Which strain along [11-20] under uniaxial stress brings SiO2 (P6_3/mmc) to the wanted mean nearest-neighbour distance?

This report tracks a search: we vary the strain along [11-20] under uniaxial stress for SiO2 (P6_3/mmc) until its mean nearest-neighbour distance reaches 1.6089 Å within 0.0005 Å, calculating with PET-OMAD-S in UPET 0.3.1. We restrict the search to -2.4, -1.2, 0, +1.2 and +2.4 %, since the setup allows runs at these settings only.

At 0 %, the first calculation yields 1.6100 Å. The current value is too high, and stretching a crystal usually moves its atoms apart. The next run therefore uses −2.4 % and returns 1.6048 Å. The target lies between the results at −2.4 % and 0 %, so we run −1.2 % next, which lies between them. It gives 1.6074 Å. Between −1.2 % and 0 %, which sit next to each other among the available settings, the result crosses 1.6089 Å without either run landing within the tolerance. The search reports 0 % as the closest, at 1.6100 Å. Linear interpolation gives about −0.5 %.

The next table summarizes all runs described above, in the order in which we carried them out.

| strain (%) | mean nearest-neighbour distance (Å) |
|---|---|
| 0 | 1.6100 |
| −2.4 | 1.6048 |
| −1.2 | 1.6074 |